### Tuning the mean nearest-neighbour distance of GaAlN2 (P-4m2) through the biaxial strain in the (001) plane

The mean nearest-neighbour distance of GaAlN2 (P-4m2) is to be brought to 1.918 Å, within 0.001 Å, by choosing the biaxial strain in the (001) plane. Calculations use PBE+D3 in VASP. Only the settings -1, -0.5, 0, +0.5 and +1 % are available for calculation.

At 0 %, the first run yields 1.912 Å.

The last result was too low. The relevant physical fact is that stretching a crystal usually moves its atoms apart. Accordingly, +1 % was chosen next. This run gave 1.918 Å. The deviation from 1.918 Å is within the tolerance. In total, the search took two runs.